This search looks for the biaxial strain in the (100) plane that brings the band gap of ZrO2 (Pca2_1) to 3.61 eV within 0.01 eV, using the unnamed plane-wave code with PBEsol+D3(BJ). Before these calculations, the crystal structures had been relaxed with PBE. The set of settings that can be run is fixed to 0, +1, +2 and +3 %.

We start at 0 % and get 3.78 eV.

With the first run at the end of the range already too high, every remaining candidate lies on one side. The workflow picks +1 % and obtains 3.70 eV.

A linear estimate from the last two runs suggests +2.1 %. The nearest setting on offer is +2 %, and it gives 3.61 eV.

This is within the tolerance of the target, so the search stops here.

Every run so far appears in the table below, in the order in which it was made.

| strain (%) | band gap (eV) |
|---|---|
| 0 | 3.78 |
| 1 | 3.70 |
| 2 | 3.61 |